Using LDA in GPAW, we will search for the pressure at which the mean nearest-neighbour distance of Al2AsP (P3m1) comes to 2.3702 Å, allowing a deviation of 0.0009 Å. In this tutorial, the only settings we can run are 0, 0.5, 1, 1.5 and 2 GPa.

As a first run, we take 0 GPa. This gives 2.3839 Å. So far the value is too high. Since pressure usually brings the atoms closer together, the next setting should lie on the side this points to, so we try 0.5 GPa. It gives 2.3793 Å. A straight line through the last two runs reaches the target at about 1.49 GPa. The nearest available setting is 1.5 GPa, which gives 2.3705 Å. Since this lies within the tolerance, no further runs are needed.

Below, each run from the steps above appears once, in the same order as in the text.

| pressure (GPa) | mean nearest-neighbour distance (Å) |
|---|---|
| 0 | 2.3839 |
| 0.5 | 2.3793 |
| 1.5 | 2.3705 |